The aim here is to identify, among 8 crystals that contain nickel, a crystal whose Debye temperature equals 418.17 K within 6.00 K. Candidates are calculated one after another with CHGNet 0.3.0 in the chgnet package. For each candidate, the mean nearest-neighbour distance has been determined in earlier calculations. These values are collected below.

```
candidate   structure  mean nearest-neighbour distance (Å)
NiCu5O8          R-3m                                 1.94
K2NiF6          Fm-3m                                 2.05
InNi2PO6           R3                                 1.84
Y2ZnNiO6          R-3                                 1.97
CaNi5          P6/mmm                                 2.49
MnNi2O3         P-3m1                                 2.15
FeNi3      Cu3Au type                                 2.49
AlNi        CsCl type                                 2.50
```

Previous results for crystals that contain nickel indicate that the Debye temperature is mostly lower where the mean nearest-neighbour distance is larger. This relation informs the selection.

The first candidate is InNi2PO6, for which the Debye temperature comes out as 458.43 K.

The result lies above the target. A candidate with a larger mean nearest-neighbour distance is therefore selected, namely Y2ZnNiO6, at 1.97 Å, and its calculation yields 416.07 K.

With this value, the crystal meets the target of 418.17 K and the search is complete after two runs.